At which biaxial strain in the (001) plane does the density of LiZnAs (half-Heusler) reach 4.839 g/cm³, within 0.010 g/cm³? Calculations with PBEsol in SIESTA answer this. Only a discrete set of settings can be examined here, namely -3, -2, -1 and 0 %.

A first calculation at 0 % yields 4.704 g/cm³. It helps here to recall that stretching a crystal usually lowers its density. The value obtained so far is too low, so the next run uses −1 %, on the side this indicates, and yields 4.771 g/cm³. A straight line through the last two points meets the target at about −2.0 %. The nearest available setting, −2 %, yields 4.840 g/cm³. That is within the tolerance, and the search stops here.